## Hunting through crystals of space group P3m1 for a target minimum optical phonon frequency

Using PBEsol in VASP 6.6.1, I searched 13 crystals of space group P3m1 for a minimum optical phonon frequency of 58.4 cm⁻¹, within 8.0 cm⁻¹, one calculation at a time. The table below lists the bulk modulus for every candidate, taken from earlier calculations.

\begin{tabular}{lr}
\hline
candidate & bulk modulus (GPa) \\
\hline
BaGaSnH & 42 \\
CaZn3O4 & 120 \\
ZrHfCN & 252 \\
Cd5HgSe3S3 & 56 \\
Zn2CdTe3 & 47 \\
Zn2CdTeS2 & 61 \\
CuSbS2 & 82 \\
MgCd2Se3 & 51 \\
Zn2HgS3 & 70 \\
B2PN & 221 \\
GaB2As2P & 108 \\
NbAlC2 & 191 \\
ScAgS2 & 80 \\
\hline
\end{tabular}

To pick the next candidate, I leaned on a pattern seen in earlier results for crystals of space group P3m1: where the bulk modulus is higher, the minimum optical phonon frequency is mostly higher as well. I began with ZrHfCN and got 163.1 cm⁻¹. The value is too high, so the next candidate has a lower bulk modulus: NbAlC2, at 191 GPa, giving 224.4 cm⁻¹. That step with NbAlC2 took me further from the target, which shows that the bulk modulus is not everything. The search goes on. Since the value is too high, I chose Zn2CdTe3, with a bulk modulus of 47 GPa, which is lower. The result is 30.3 cm⁻¹. A straight line through the last two results puts the target at a bulk modulus of about 68 GPa. Of the remaining candidates, Zn2HgS3 comes nearest (70 GPa), and it gives 31.4 cm⁻¹. The value is too low, so the next candidate has a higher bulk modulus: CuSbS2, at 82 GPa, giving 55.3 cm⁻¹. That value is what I was looking for, so the search ends with this crystal.